Target: a density of 16.003 g/cm³ within 0.200 g/cm³, among 13 crystals of space group P-3m1. Each candidate is calculated in turn with PBEsol in VASP.

Each candidate's mean atomic mass is known beforehand and listed below.

```
candidate,mean atomic mass (u)
CoAgSn2,101.1
ZrTi2WN4,53.4
CaMg2Sb2,66.4
Ba2TiMoS6,61.1
Ni2Pd,74.6
Ga2PbH2,69.7
ZrMo3C2N2,53.9
Rb2GeF6,39.7
NiPt,126.9
Rb2LiRhF6,39.5
AlIn2Cu3O6,45.3
CoNi3Cu2Sn6,89.5
Ba3SrBi2O9,70.8
```

Among crystals of space group P-3m1, those with a higher mean atomic mass have mostly had a higher density in earlier results, and the choice of candidates follows this. For ZrTi2WN4, the first candidate, the density is 8.614 g/cm³. Since the value is too low, the search moves to a higher mean atomic mass: CoAgSn2 (101.1 u), giving 8.786 g/cm³. Too low. Next is NiPt, whose mean atomic mass is higher at 126.9 u, giving 16.092 g/cm³. With the result inside the tolerance of the target, this crystal is the one sought. The search took three runs.